The task is to find the biaxial strain in the (001) plane at which the in-plane stress of ZrSnPb2O6 (Amm2) reaches -4.24 GPa, within 0.50 GPa. This is answered by calculations with PBEsol in VASP. A run may be performed at each of the settings -2, -1, +1 and +2 %, but at no other setting.

The first run, at +2 %, gives 4.77 GPa.

It is known that more stretching needs more tensile stress. As the value so far is too high, the next setting lies on the side this indicates, and the run at -1 % gives -2.36 GPa.

A straight line through the last two runs reaches the target at about -1.8 %. The nearest available setting is -2 %, which gives -4.40 GPa.

The result agrees with the target of -4.24 GPa within the tolerance, so the search is complete after three runs.